I looked for the biaxial strain in the (100) plane that brings the volume per atom of CdSn2Pb3Te6 (Amm2) to 32.8 Å³, within 0.1 Å³, using PBE in Quantum ESPRESSO 7.5 and trying one setting after another. Bear in mind that the calculations can be set up at -3, -2, -1 and 0 % and at no other settings.

To begin with I tried 0 %, which gave 33.4 Å³. Since the value was too high and stretching a crystal usually gives it more volume, the sensible next step was −2 %. It gave 32.2 Å³. The last two runs, joined by a straight line, point to about −1.0 %. I ran the nearest setting available, −1 %, which came out at 32.8 Å³. Since this lies within the tolerance, the search was complete after three runs.